Which of 13 crystals with the wurtzite structure has a band gap of 2.291 eV, within 0.300 eV? The band gap is calculated with r2SCAN in VASP, one candidate at a time. These calculations start from structures already relaxed with PBE.

The following table gives the mean atomic mass, known in advance, for all candidates:

```
candidate	mean atomic mass (u)
MgTe	76
SiSn	73
BeTe	68
CuCl	49
WN	99
ZnS	49
ZnTe	96
LiCl	21
InAs	95
InBi	162
CrSe	65
AlP	29
BeO	13
```

Earlier results for crystals with the wurtzite structure show that a higher mean atomic mass mostly goes with a smaller band gap. This guides the choice among these candidates. We start with CrSe, which gives 0.000 eV. The result is below the target, so we pick a crystal with a lower mean atomic mass. This is AlP, with 29 u. It yields 2.314 eV. This crystal is the one we were looking for. The search ends after two runs.